**Tuning of CsHgSbSe3 (Cmc2_1) toward a target volume per atom by means of the biaxial strain in the (100) plane**

The aim is to identify the biaxial strain in the (100) plane for which the volume per atom of CsHgSbSe3 (Cmc2_1) equals 30.64 Å³ to within 0.08 Å³. This is addressed by calculations with VASP 6.6.1 at the LDA level. The settings accessible to the calculations are restricted to -2, -1, 0, +1 and +2 %.

The first calculation, at 0 %, gives 29.75 Å³. The last value was found to be too low. This points to the side of +2 %, because stretching a crystal usually gives it more volume, and a value of 30.61 Å³ was obtained with that setting. Since the deviation from 30.64 Å³ is within the tolerance, this setting was accepted and the search was terminated after two runs.